The target is a mean nearest-neighbour distance of 1.938 Å for TiO2 (P4_2/mnm), with a tolerance of 0.003 Å. The setting varied is the biaxial strain in the (001) plane. Each run uses Buckingham in LAMMPS. Only the settings -1.5, -0.75, 0, +0.75 and +1.5 % were available for the runs.

A first calculation at -0.75 % returns 1.914 Å. The value obtained so far is too low. Since stretching a crystal usually moves its atoms apart, the search moves to 0 %. This run gives 1.927 Å. The last two runs suggest, on a straight line, a setting of about +0.63 %. The closest available choice is +0.75 %, which gives 1.940 Å. The result is within the tolerance. No further runs are needed.